We look for a formation energy of −1.579 eV/atom, to within 0.100 eV/atom, among 11 crystals that contain tantalum, calculating the candidates one by one with PBE in GPAW. The following table summarises what earlier calculations tell us about the volume per atom of each candidate.

| candidate | volume per atom (Å³) |
|---|---|
| TaAlNiRu (P4mm) | 14.24 |
| TiTaC2 (R-3m) | 10.74 |
| TaFeGePbO6 (F-43m) | 12.83 |
| Sr2TaAlO6 (P4/mmm) | 12.42 |
| TiTaAl2 (I4/mmm) | 16.44 |
| Ta2O5 (Pmmn) | 14.18 |
| Ta2AlGa (Cmmm) | 16.78 |
| TaAs2 (I4/mmm) | 16.94 |
| TaNbV2O8 (Pmmm) | 11.24 |
| TaNbB2 (R-3m) | 12.20 |
| Ta2GeC (P-4m2) | 19.01 |

Previous results for crystals that contain tantalum point to a simple trend, in which those with a larger volume per atom mostly also have a higher formation energy. The choice of candidates follows this trend.

For the first candidate, Ta2AlGa, the calculation gives −0.162 eV/atom.

The result is above the target, so we pick a crystal with a smaller volume per atom. TaFeGePbO6, at 12.83 Å³, gives −1.537 eV/atom.

So TaFeGePbO6 is the crystal we were looking for, with −1.537 eV/atom, found after two runs.